For 9 films with (100) faces, the question is which one has a surface energy of 0.57 J/m² within 0.05 J/m². Runs use PBEsol with SIESTA, one crystal at a time.

Earlier calculations provide the mean nearest-neighbour distance for all candidates, as shown here.

| candidate | crystal structure | film | mean nearest-neighbour distance (Å) |
|---|---|---|---|
| Ba2ZrS4(100) | I4/mmm | 12.3 Å | 2.66 |
| YClO(100) | P4/nmm | 7.8 Å | 2.38 |
| SnPbSe2(100) | P4/nmm | 6.5 Å | 2.75 |
| La2CdRh2(100) | P4/mbm | 3.8 Å | 2.63 |
| CaNi2Si2(100) | I4/mmm | 3.9 Å | 2.36 |
| SrRu2As2(100) | I4/mmm | 6.3 Å | 2.57 |
| Ni2Cu3(100) | C2/m | 10.8 Å | 2.42 |
| ZrO2(100) | P4_2/nmc | 3.6 Å | 1.99 |
| Cd2TeSe(100) | P4/nmm | 4.2 Å | 2.70 |

Among films with (100) faces, a larger mean nearest-neighbour distance has mostly gone with a lower surface energy in earlier results. The choice of the next candidate relies on this, within films with (100) faces only.

The first candidate is CaNi2Si2(100), with a surface energy of 1.68 J/m². The next candidate, Cd2TeSe(100), has a larger mean nearest-neighbour distance of 2.70 Å and gives 0.39 J/m². Linear estimate: a mean nearest-neighbour distance of about 2.65 Å. The nearest remaining candidate, Ba2ZrS4(100) (2.66 Å), gives 0.54 J/m². This matches the target of 0.57 J/m² within the tolerance, so the crystal is the one looked for.